The pressure at which SiGe (zinc blende) reaches a desired mean nearest-neighbour distance

We look for the pressure that brings the mean nearest-neighbour distance of SiGe (zinc blende) to 2.3896 Å, within 0.0020 Å, using revTPSS calculations in VASP. We can compute the crystal only at 0, 1, 2, 3 and 4 GPa.

We start at 0 GPa and obtain 2.4095 Å. The value so far is too high. Since pressure usually brings the atoms closer together, the next run moves to 1 GPa, which gives 2.4000 Å.

A linear estimate places the target around 2.1 GPa. We take the nearest setting, 2 GPa, and obtain 2.3908 Å. That meets the target of 2.3896 Å within the tolerance, so no further runs are needed.

The table below lists every run described above, in the order we carried them out.

\begin{tabular}{lr}
\hline
pressure (GPa) & mean nearest-neighbour distance (Å) \\
\hline
0 & 2.4095 \\
1 & 2.4000 \\
2 & 2.3908 \\
\hline
\end{tabular}